At which thickness of a film with (11-20) faces does the density of states near the Fermi level of Ir (hcp) reach 1.80 states/eV per atom, within 0.03 states/eV per atom? Calculations with LDA in GPAW answer this. All calculations use structures relaxed earlier with PBE. Calculations are available only at 4.1, 5.5, 6.9 and 8.3 Å.

A first run at 5.5 Å yields 1.71 states/eV per atom. The value is too low. With only one run, the direction is unknown, so 8.3 Å is tried next and gives 1.22 states/eV per atom. Since the last step led away from the target, the search turns to 4.1 Å, giving 1.80 states/eV per atom. The target 1.80 states/eV per atom is met within the tolerance, which ends the search after three runs.